# Screening crystals of space group P4mm that contain oxygen for a target density

Out of 10 crystals of space group P4mm that contain oxygen, we want the one with a density of 5.756 g/cm³, within 0.100 g/cm³. Calculations use rVV10 in the unnamed code and treat one candidate at a time.

For each candidate we already have the mean atomic mass, which is shown here.

```
candidate  mean atomic mass (u)
CdPbO2                     87.9
MgSn3O4                    55.6
Ge3Sn5O8                   58.7
GeSnO2                     55.8
SrSnO2                     59.6
In2CdSnO4                  65.6
CaSnO2                     47.7
MgSnO2                     43.8
BaSnO2                     72.0
SnPbO3                     74.8
```

In earlier work on crystals of space group P4mm that contain oxygen, crystals with a higher mean atomic mass mostly had a higher density. We rely on this trend, within crystals of space group P4mm that contain oxygen, to pick the next candidate.

The first calculation, for BaSnO2, gives 6.280 g/cm³. The value exceeds the target. Next is SrSnO2, with a lower mean atomic mass, namely 59.6 u. The calculation gives 5.573 g/cm³. Fitting a straight line to the last two results points to a mean atomic mass of about 62.8 u. The nearest candidate left is In2CdSnO4 with 65.6 u, and we find 6.012 g/cm³. The search ends here without a match. From the results so far and the rule we used to guide the search, the crystal we want should have a mean atomic mass between 59.6 u and 65.6 u, but none of the untried candidates falls in that range. The closest result was that of SrSnO2, at 5.573 g/cm³.